# Setting pressure to reach a given volume per atom in MgGeO2 (P4mm)

At which pressure does MgGeO2 (P4mm) have a volume per atom of 14.45 Å³, within 0.10 Å³? To be answered by rev-vdW-DF2 calculations in VASP 6.6.1. Runs are available only at 0, 1.5, 3 and 6 GPa.

First run at 3 GPa gives 13.66 Å³. Value so far is too low. Since pressure lowers the volume per atom, the next setting is 0 GPa, which gives 15.54 Å³.

Estimate by straight line: 1.7 GPa. Next run at 1.5 GPa: 14.39 Å³. This is within the tolerance around the target of 14.45 Å³, so the search ends here after three runs.

Table of runs, in the sequence in which they were carried out:

\begin{tabular}{lr}
\hline
pressure (GPa) & volume per atom (Å³) \\
\hline
3 & 13.66 \\
0 & 15.54 \\
1.5 & 14.39 \\
\hline
\end{tabular}